The aim here is to identify, among 14 crystals that contain barium, a crystal whose maximum zone-centre phonon frequency without LO shift equals 409.8 cm⁻¹ within 30.0 cm⁻¹. Candidates are calculated one after another with LDA in Quantum ESPRESSO.

Previous calculations supply the following values of the mean nearest-neighbour distance for the candidates.

```
candidate           mean nearest-neighbour distance (Å)
BaSrO2 (R-3m)                                      2.60
BaTiO3 (P4mm)                                      2.08
BaTi2PbO6 (Fm-3m)                                  2.12
BaCuSeF (P4/nmm)                                   2.53
BaPb3 (Cu3Au type)                                 3.51
Ba2NCl (R-3m)                                      2.87
BaO2 (I4/mmm)                                      1.85
BaTiS3 (R3m)                                       2.49
BaZr2PbO6 (Cmmm)                                   2.20
Ba2PCl (R-3m)                                      3.16
BaZr2PbO6 (Cm)                                     2.14
BaSrHfTiO6 (Pmm2)                                  2.09
BaRh2P2 (I4/mmm)                                   2.52
BaO (rock salt)                                    2.73
```

Previous results for crystals that contain barium indicate that the maximum zone-centre phonon frequency without LO shift is mostly lower where the mean nearest-neighbour distance is larger. This relation informs the selection. For BaZr2PbO6 (Cm), the first candidate, the calculation yields 739.0 cm⁻¹. The result lies above the target. A candidate with a larger mean nearest-neighbour distance is therefore selected, namely BaSrO2, at 2.60 Å, and its calculation yields 416.6 cm⁻¹. The result matches the target of 409.8 cm⁻¹, so this crystal is the one sought.